**Among crystals that contain zinc, one crystal with the wanted maximum zone-centre phonon frequency without LO shift**

This search covers 12 crystals that contain zinc. The target is a maximum zone-centre phonon frequency without LO shift of 694.1 cm⁻¹, within 20.0 cm⁻¹, calculated with MACE-MPA-0 in MACE for one candidate at a time.

The table below lists the volume per atom for each candidate, taken from earlier calculations.

\begin{tabular}{lrr}
\hline
candidate & structure & volume per atom (Å³) \\
\hline
Ti2ZnPt & P4/mmm & 15.7 \\
Zn6CuO7 & Imm2 & 12.4 \\
ZnSnBiP & Pmm2 & 28.6 \\
MgZn2Se3 & Imm2 & 24.9 \\
Zn3FeNi3Ge & P4mm & 12.7 \\
Ca2ZnCdO4 & Pmm2 & 13.0 \\
Zn3CuO4 & Amm2 & 12.4 \\
ZnAu & CsCl type & 16.2 \\
ZnPbAsP & P3m1 & 26.3 \\
V3Zn8Pd & P4/mmm & 14.3 \\
ZnIn2GeO6 & P4/mmm & 11.4 \\
La2HfZnO6 & Fm-3m & 13.3 \\
\hline
\end{tabular}

Previous calculations on crystals that contain zinc show a tendency for the maximum zone-centre phonon frequency without LO shift to be lower when the volume per atom is larger, and this informs the selection. For the first candidate, ZnAu, the maximum zone-centre phonon frequency without LO shift is found to be 124.6 cm⁻¹. As the value is below the target, ZnIn2GeO6 is tried next, having a smaller volume per atom (11.4 Å³). It yields 691.1 cm⁻¹. This matches the target of 694.1 cm⁻¹ within the tolerance, so the search is complete.